### Searching crystals that contain iron for a target net spin moment per atom

Among 12 crystals that contain iron, one with a net spin moment per atom within 0.06 μB of 0.47 μB is sought. Calculations with PBEsol in Quantum ESPRESSO are run for one candidate at a time.

Earlier calculations give the density of states near the Fermi level for every candidate, as listed here.

```
candidate	DOS within 0.2 eV of the Fermi level (states/eV per atom)
Fe2NiPd (Pmm2)	0.900
Sr2FeRuO6 (P4/mmm)	0.436
Fe2Sb2P3Cl3 (Pmm2)	0.584
FeCoNi (Imm2)	1.087
MnFeNiPd (P4mm)	0.701
FeCoB2 (Imma)	0.592
FeHO2 (Pmn2_1)	0.466
FeNi3Pt2 (P4/mmm)	1.258
MnFe2Co2 (Fmm2)	1.252
FePd3 (Cmmm)	0.968
FeCoSn2 (P2_1)	0.701
CrFeAs2 (P-3m1)	0.618
```

Earlier results for crystals that contain iron show that those with a higher density of states near the Fermi level mostly have a larger net spin moment per atom. This guides the choice of candidates.

Starting with FeCoNi, the calculation gives 1.62 μB.

The result exceeds the target. Moving to a lower density of states near the Fermi level, the next candidate is Fe2Sb2P3Cl3 (0.584 states/eV per atom), which gives 0.45 μB.

Here the search is complete. This is the crystal that matches 0.47 μB.